Search for the strain along [001] under uniaxial stress that sets the volume per atom of W2C (Pbcn)

The aim is to find the strain along [001] under uniaxial stress at which W2C (Pbcn) has a volume per atom of 12.26 Å³, within 0.01 Å³. The volume per atom is calculated with PBEsol in VASP 6.6.1. The available settings are limited to -1.6, -0.8, 0, +0.8 and +1.6 %.

The search begins at 0 %, with a result of 12.33 Å³. The value so far is too high. Since stretching a crystal usually gives it more volume, the next setting is −0.8 %, which gives 12.30 Å³. A straight line through the last two runs reaches the target at about −1.87 %. The nearest available setting is −1.6 %, which gives 12.26 Å³. This run is within the tolerance, and the search concludes after three runs.